**A target mean nearest-neighbour distance among crystals that contain germanium**

Among 11 crystals that contain germanium, the aim is to find one whose mean nearest-neighbour distance equals 1.97 Å to within 0.03 Å. Candidates are calculated one after another with PBEsol in SIESTA. For all candidates, the mean atomic mass is already available, as listed below.

```
candidate     structure  mean atomic mass (u)
Zr3CoPd2Ge3        Amm2                 84.81
MgZnGeO4           Imma                 32.33
CoNi3Si2Ge2          Pm                 54.56
Ni3Ge        Cu3Au type                 62.18
Al7Si7Ge2          P3m1                 33.17
Si3GeC2            Imm2                 30.15
SiGeN2O            P2_1                 28.95
Al2SiGeO7            Cm                 24.24
Ge9Pb              Imm2                 86.09
Zr6GeSnC6           R3m                 57.91
Zr3GeO8           I-42m                 39.52
```

For crystals that contain germanium, earlier results indicate that the mean atomic mass and the mean nearest-neighbour distance mostly rise together: a higher mean atomic mass tends to accompany a larger mean nearest-neighbour distance. The choice of candidates follows this. For Zr6GeSnC6, the first candidate, the calculation gives 2.20 Å. Because the result is too high, Zr3GeO8 is calculated next. Its mean atomic mass of 39.52 u is lower, and it yields 1.96 Å. This is the crystal that was looked for, and the search ends.